Exercise: searching crystals that contain iron for a wanted volume per atom

Which crystal has a volume per atom of 9.83 Å³, within 0.20 Å³? There are 11 crystals that contain iron to choose from. We calculate the volume per atom for one at a time, with LDA in SIESTA.

Each candidate comes with a known mean atomic mass, shown in the table.

```json
[
  {"candidate": "FeSi2 (fluorite)", "mean atomic mass (u)": 37.3},
  {"candidate": "FeNiPdPt (Pmmm)", "mean atomic mass (u)": 104.0},
  {"candidate": "LiFeAsO4 (Pnma)", "mean atomic mass (u)": 28.8},
  {"candidate": "MnFe2Co (P4/mmm)", "mean atomic mass (u)": 56.4},
  {"candidate": "Mn2FeSb (F-43m)", "mean atomic mass (u)": 71.9},
  {"candidate": "Fe2SeO (R-3m)", "mean atomic mass (u)": 51.7},
  {"candidate": "LiFePO4 (Pnma)", "mean atomic mass (u)": 22.5},
  {"candidate": "FeNi2Pd (R3m)", "mean atomic mass (u)": 69.9},
  {"candidate": "FePt3 (Cu3Au type)", "mean atomic mass (u)": 160.3},
  {"candidate": "Zr2Fe (I4/mcm)", "mean atomic mass (u)": 79.4},
  {"candidate": "Fe7W (Im-3m)", "mean atomic mass (u)": 71.8}
]
```

To choose, we look at earlier results for crystals that contain iron. There, a larger volume per atom mostly goes with a higher mean atomic mass.

1. Start with LiFeAsO4. Its volume per atom is 10.53 Å³.
2. Too high. We move to a lower mean atomic mass and choose LiFePO4 (22.5 u). This gives 9.71 Å³.

The search ends here, since this crystal is the one we looked for.